Using MACE 0.3.16 with MACE-MPA-0, we search for the thickness of a film with (11-20) faces at which MgZnCdO3 (P3m1) reaches a mean nearest-neighbour distance of 1.986 Å, within 0.002 Å. Calculations are available only at the following settings: 5, 6.6, 8.3 and 10 Å.

We start at 6.6 Å and obtain 1.973 Å.

The result is too low, but one run says nothing about the direction. A second run at 10 Å gives 1.993 Å.

The results at 6.6 Å and 10 Å enclose the target. We therefore run at 8.3 Å, in between, and get 1.987 Å.

This lies close enough to the target, and we stop here.

The following table gathers every run from this section, in the order in which it was performed.

| thickness (Å) | mean nearest-neighbour distance (Å) |
|---|---|
| 6.6 | 1.973 |
| 10 | 1.993 |
| 8.3 | 1.987 |